Among 12 crystals that contain gallium, one with an effective electron mass of 0.677 mₑ within 0.010 mₑ is sought. revPBE calculations in GPAW 26.7.0, one candidate at a time. From previous calculations, the candidates have the following band gaps:

| candidate | band gap (eV) |
|---|---|
| LuAl2GaO6 (R3) | 3.504 |
| NaGaF4 (I-4m2) | 4.425 |
| Al2GaB3P3N3 (P31m) | 0.942 |
| GaBP2 (P3m1) | 0.403 |
| Al3GaSb3As (R3m) | 0.339 |
| GaInO3 (R3c) | 1.368 |
| AlGa2B3P3N3 (P31m) | 0.653 |
| AlGaInP3 (Imm2) | 1.339 |
| ScAl2GaO6 (R3) | 4.066 |
| Al2GaInO6 (R3) | 2.872 |
| YAlGaN3 (Imm2) | 1.290 |
| Al3GaSbAs3 (R3m) | 0.609 |

Previous results for crystals that contain gallium mostly pair a larger band gap with a larger effective electron mass, and candidates are chosen accordingly.

For Al2GaInO6, the first candidate, effective electron mass is 0.276 mₑ. Below the target, so a larger band gap is tried next. NaGaF4, at 4.425 eV, gives 0.674 mₑ. Close enough to 0.677 mₑ, so this is the crystal sought.